### Target lattice parameter c for HfTi3O8 (P3m1): search over share of Ti replaced by Sn

At which share of Ti replaced by Sn does the lattice parameter c of HfTi3O8 (P3m1) reach 9.9218 Å, within 0.0200 Å? We answer this with MACE-MPA-0 calculations in MACE. The setting can take the values 0, 33.3, 66.7 and 100 %, and runs at intermediate settings are not possible.

The search begins at 100 %, which gives 10.3846 Å. Run one was made at the edge of the available settings. Its value was too high, which leaves settings on one side only. Setting 66.7 % comes next and gives 10.2316 Å. Right direction, not far enough: we move on to 33.3 % and obtain 10.0427 Å. A straight line through the last two runs reaches the target at about 12 %. The nearest available setting is 0 %, which gives 9.9221 Å. This is within the tolerance, so the search stops here.

The table below lists all runs described above, in the order in which they were made.

```
share replaced (%)    c (Å)
100                 10.3846
66.7                10.2316
33.3                10.0427
0                    9.9221
```